In this example we search among 12 crystals that contain tungsten. The goal is a volume per atom of 14.25 Å³, within 0.20 Å³. We run PBEsol calculations in VASP, one candidate after another.

The table below lists the mean atomic mass of every candidate. These values are already known.

| candidate | structure | mean atomic mass (u) |
|---|---|---|
| RuWN2 | R-3m | 78 |
| ZrAg2WO6 | R-3 | 59 |
| Ba3WSe6 | Fm-3m | 107 |
| HfW3Mo2N6 | P-3m1 | 84 |
| AlPtW6 | P-4m2 | 166 |
| W2MoSi3Ge3 | I4mm | 85 |
| AgW3 | Fm-3m | 165 |
| TaW2Si3 | Cm | 105 |
| TiTa2W2C5 | Imm2 | 84 |
| TaWMo2 | Heusler | 139 |
| WMoB4 | P-6m2 | 54 |
| HfWSi | Ima2 | 130 |

For crystals that contain tungsten, a higher mean atomic mass mostly goes with a larger volume per atom. Earlier results show this. It helps us pick the next candidate.

The search starts at TaW2Si3. There the volume per atom is 14.68 Å³. This result is too high. So we pick a crystal with a lower mean atomic mass. We choose W2MoSi3Ge3, whose mean atomic mass is 85 u. It gives 14.12 Å³. So this crystal matches the target of 14.25 Å³. We can stop the search now.